# Finding the pressure that gives AlNi (CsCl type) a target change in volume per atom

The task is to find the pressure at which AlNi (CsCl type) has a change in volume per atom of -6.191 %, to within 0.200 %. The calculations use EAM in LAMMPS 22 Jul 2025. The available settings are 3, 6, 9 and 12 GPa, and no others can be used for a run.

The first run, at 6 GPa, gives -3.397 %. Too high. With only one point we do not yet know which way to move, so we run at 9 GPa and get -4.874 %. From the last two runs, a straight line suggests 11.7 GPa. We take the nearest available setting, 12 GPa, and obtain -6.226 %. This matches the target of -6.191 % within the tolerance, so the search stops after three runs.

Here are the runs from this section once more, in the order in which they were done.

| pressure (GPa) | change in volume (%) |
|---|---|
| 6 | -3.397 |
| 9 | -4.874 |
| 12 | -6.226 |